Calculations with HSE06 in VASP are carried out at several values of the biaxial strain in the (110) plane until the strain normal to the plane of GaInTe2 (I4/mcm) lies within 0.10 % of -1.29 %. The available runs are limited to the settings -2, -1, +1 and +2 %.

A first run at +1 % gives -0.64 %.

The last value was too high, and a crystal that is stretched in a plane usually gets thinner across it. Accordingly, +2 % is tried next and yields -1.22 %.

That result lies within the tolerance, and the search is complete.